**Adjustment of share of Te replaced by Se to meet a lattice parameter c specification for Bi2Sb2Te5S (C2/m)**

Question: at which share of Te replaced by Se does the lattice parameter c of Bi2Sb2Te5S (C2/m) reach 7.3545 Å, within 0.0200 Å? Calculations with PBE+D3(BJ) in Quantum ESPRESSO are used to answer it. Only the following settings can be checked: 0, 20, 60, 80 and 100 %.

Run 1 was made at 60 % and gave 7.1594 Å. The result falls short of the target, and a single run cannot tell which way to move. At 0 %, the second run gives 7.3660 Å.

The result meets the target (7.3545 Å) within tolerance. Search complete. An exact value of 7.3545 Å would correspond to roughly 3.3 %, interpolated between runs.